The goal is a degree of spin polarisation near the Fermi level of 64.71 %, within 1.00 %, among 8 crystals of space group Pmn2_1. Each candidate is calculated in turn, using PBE in VASP 6.6.1.

Below, each candidate is listed with its mean nearest-neighbour distance from earlier calculations.

```
candidate  mean nearest-neighbour distance (Å)
CrFeBSb                                   2.19
MnCoB2                                    1.97
FeAuSi2                                   2.38
NdCoB2                                    2.05
CrTeC                                     2.09
CrFeBAs                                   2.12
CrFeBP                                    2.14
MgCuO2                                    1.97
```

Among crystals of space group Pmn2_1, a larger mean nearest-neighbour distance has mostly gone with a lower degree of spin polarisation near the Fermi level in earlier results, and the search uses this as a guide.

1. The first candidate is NdCoB2, with a degree of spin polarisation near the Fermi level of 67.83 %.
2. Too high. Moving to a larger mean nearest-neighbour distance, we try CrTeC (2.09 Å) and get 65.22 %.

This crystal is the one sought, so the search ends after two runs.